## Selecting from crystals that contain cobalt by formation energy

We search 10 crystals that contain cobalt for a formation energy of 0.1551 eV/atom, within 0.0200 eV/atom, calculating one candidate at a time with rSCAN in VASP.

The following table gives the mean nearest-neighbour distance of every candidate, as found in earlier calculations.

| candidate | mean nearest-neighbour distance (Å) |
|---|---|
| CoNi2Sn (Heusler) | 2.550 |
| MnCo2Pb (Heusler) | 2.623 |
| NbCo2Rh (P4/mmm) | 2.609 |
| MnCo2Sn (Heusler) | 2.573 |
| Al2CoNi (P4/mmm) | 2.457 |
| Co3Pd (Cu3Au type) | 2.566 |
| FeCo (Pmm2) | 2.438 |
| VCoSi (half-Heusler) | 2.328 |
| MnInCo2 (Heusler) | 2.594 |
| FeCo (CsCl type) | 2.453 |

Within crystals that contain cobalt, those with a larger mean nearest-neighbour distance have in earlier results mostly shown a higher formation energy, so the mean nearest-neighbour distance serves as a guide when choosing among the candidates. The search starts with VCoSi, for which the result is -0.5467 eV/atom. That is too low, so the next candidate should have a larger mean nearest-neighbour distance: MnInCo2, with 2.594 Å, which gives -0.0063 eV/atom. Since the result is below the target, we turn to a crystal with a larger mean nearest-neighbour distance, namely MnCo2Pb (2.623 Å). It gives 0.1493 eV/atom. This crystal satisfies the target of 0.1551 eV/atom, which ends the search.